The search concerns 11 crystals of space group C222, of which one with a formation energy of −0.52 eV/atom (within 0.03 eV/atom) is wanted. Each formation energy is calculated separately with r2SCAN in GPAW.

Values of the mean atomic mass are known for all candidates and are summarised below.

\begin{tabular}{lr}
\hline
candidate & mean atomic mass (u) \\
\hline
Sn5Pb3 & 151.89 \\
In6AsP5 & 76.56 \\
Hf3TaSi8 & 78.42 \\
Cd3Te2Se & 111.90 \\
ZrTiV2Si8 & 38.80 \\
Ti2NbVSi8 & 38.69 \\
GaInSb2 & 107.02 \\
Ti2NbAl6 & 38.95 \\
Ge5Pb3 & 123.09 \\
ZnBe2F6 & 21.93 \\
Si5Pb3 & 95.25 \\
\hline
\end{tabular}

Earlier results for crystals of space group C222 indicate that a higher mean atomic mass mostly comes with a higher formation energy, and the candidates are chosen with this in mind.

For Ti2NbAl6, taken first, the formation energy is found to be −0.15 eV/atom. Since the target has been exceeded, Ti2NbVSi8 is chosen for its lower mean atomic mass of 38.69 u, and it gives −0.50 eV/atom. This crystal matches the target of −0.52 eV/atom, and the search is stopped.